### Finding the share of Sc replaced by Zr at which Sc4GaIn (P-6m2) reaches a set density

Problem: at which share of Sc replaced by Zr does the density of Sc4GaIn (P-6m2) reach 5.896 g/cm³, within 0.100 g/cm³? Calculations with MACE-MPA-0 in MACE answer this. Runs can be done only at 0, 25, 50, 75 and 100 %.

The first run, at 25 %, gives 5.225 g/cm³. Since the value is too low and a single run gives no direction, a second run follows at 50 %, with 5.872 g/cm³. This is within the tolerance, so the search ends here.